Search for a target density of states near the Fermi level among films with (010) faces that contain oxygen

The aim was to find which of 12 films with (010) faces that contain oxygen has a density of states near the Fermi level of 0.085 states/eV per atom, within 0.020 states/eV per atom. Candidates were calculated one after another using PBEsol in GPAW. Previous calculations give the mean nearest-neighbour distance of all candidates. They are summarised in the table that follows.

```
candidate	crystal structure	film	mean nearest-neighbour distance (Å)
Ge3Sn3Se4O8(010)	–	7 Å, Se at the surface	2.0208
Na3N2O4(010)	–	8 Å, N at the surface	1.6065
Na3C2O4(010)	–	8 Å, C at the surface	1.5786
Ta2S2O3(010)	–	13 Å, S at the surface	2.0264
Ta2Se2O3(010)	–	13 Å, Se at the surface	2.1072
Hf3Sn3Se2O10(010)	–	10 Å, Se at the surface	2.1062
TaNb3O8(010)	Cmmm	3.5 Å	1.9581
CrPbO4(010)	Cmmm	6.7 Å	1.9487
NbWO4(010)	Cmmm	10.6 Å	1.9536
WMoO4(010)	Cmmm	3.5 Å	1.9491
Ge3Sn3S4O8(010)	–	7 Å, S at the surface	1.9849
TiIrO4(010)	Cmmm	9.7 Å	1.9268
```

The search is guided by a trend seen in earlier results for films with (010) faces that contain oxygen. In these, a larger mean nearest-neighbour distance is mostly accompanied by a lower density of states near the Fermi level.

TaNb3O8(010) was calculated first and gave a density of states near the Fermi level of 0.613 states/eV per atom. Since the value was above the target, we chose a crystal with a larger mean nearest-neighbour distance. The choice was Hf3Sn3Se2O10(010), at 2.1062 Å, which gave 0.076 states/eV per atom. It is therefore the crystal that was looked for. The search required two runs.